We want to find the biaxial strain in the (0001) plane at which TaSnS2 (P6_3/mmc) has a mean nearest-neighbour distance of 2.560 Å, allowing a tolerance of 0.001 Å. The calculations use r2SCAN in VASP 6.6.1. The available settings for this search are -1, 0, +1 and +2 %, so the answer has to be taken from these alone.

The first run, at +2 %, gives 2.569 Å. Because stretching a crystal usually moves its atoms apart, a result that is too high tells us which side of the range to try next. We therefore choose +1 % and obtain 2.564 Å. A straight line through the last two runs reaches the target at about +0.2 %. The nearest available setting is 0 %, which gives 2.559 Å. This is within the tolerance, and the search ends with three runs in total.